Which of 11 crystals that contain selenium has a minimum direct gap of 2.00 eV, within 0.10 eV, is examined here with HSE06+D3(BJ) in VASP 6.6.1, the minimum direct gap being calculated for one candidate at a time. The geometries used here had been obtained beforehand by relaxation with PBE. For all candidates the mean atomic mass is available beforehand, as given below.

| candidate | mean atomic mass (u) |
|---|---|
| MgSe (rock salt) | 51.64 |
| Cd5Te2SeS2 (I-4m2) | 96.03 |
| SrSe (rock salt) | 83.30 |
| CuSbSe2 (Pnma) | 85.81 |
| Zn2CdSe3 (P3m1) | 80.01 |
| RbK3Te4Se (R3m) | 88.01 |
| Hg5PbSe6 (P3m1) | 140.33 |
| Rb2Na2Se3S3 (Cm) | 55.00 |
| Mg6Se5S (P3m1) | 47.73 |
| Cs2Rb2Se3S3 (Cm) | 76.98 |
| ZnCdTeSe (R3m) | 96.09 |

For crystals that contain selenium, it is known from earlier results that the minimum direct gap is mostly smaller where the mean atomic mass is higher. This relation served as a guide in the search.

The first crystal examined is Hg5PbSe6, and its minimum direct gap is 0.44 eV. This result is too low, so a crystal with a lower mean atomic mass is taken next: ZnCdTeSe, with a mean atomic mass of 96.09 u. It gives 0.76 eV. The value is too low, and Cs2Rb2Se3S3, having a lower mean atomic mass of 76.98 u, is therefore examined. It gives 2.05 eV. This crystal is therefore the one that was sought, and the search was concluded after three runs.